Goal: a defect formation energy of 1.8 eV, within 0.1 eV, among 9 aluminium interstitials. Method: SevenNet-l3i5+D3(BJ) in SevenNet 0.13.0, applied to one candidate after another.

For each candidate, earlier calculations provide the maximum shift of a host atom. These values are collected below.

| candidate | crystal structure | defect | max. shift of a host atom (Å) |
|---|---|---|---|
| AlP | wurtzite | Al interstitial, cell of 37 atoms | 0.183 |
| AlInAsP | Pmm2 | Al interstitial, cell of 33 atoms | 0.101 |
| AlGa3As2P2 | P3m1 | Al interstitial, cell of 33 atoms | 2.531 |
| Al4GaSb2As3 | R3m | Al interstitial, cell of 31 atoms | 0.160 |
| Al2S3 | R-3c | Al interstitial, cell of 31 atoms | 0.326 |
| AlGaS3 | C2/m | Al interstitial, cell of 31 atoms | 1.991 |
| GaAlN2 | Cm | Al interstitial, cell of 37 atoms | 1.291 |
| NbAlPb2O6 | P4/mmm | Al interstitial, cell of 31 atoms | 0.312 |
| Al4CdP4Se | R3m | Al interstitial, cell of 41 atoms | 0.268 |

Earlier results on aluminium interstitials help here. Where the maximum shift of a host atom is larger, the defect formation energy is mostly lower. The next candidate is chosen on this basis. The search begins with the Al interstitial in AlP, which gives 1.6 eV. The last result is too low. So the next candidate has a smaller maximum shift of a host atom: the Al interstitial in AlInAsP, at 0.101 Å. It gives 2.1 eV. Above the target, so we move to a larger maximum shift of a host atom. The Al interstitial in Al4GaSb2As3 (0.160 Å) yields 1.8 eV. This crystal is the one sought. The search took three runs.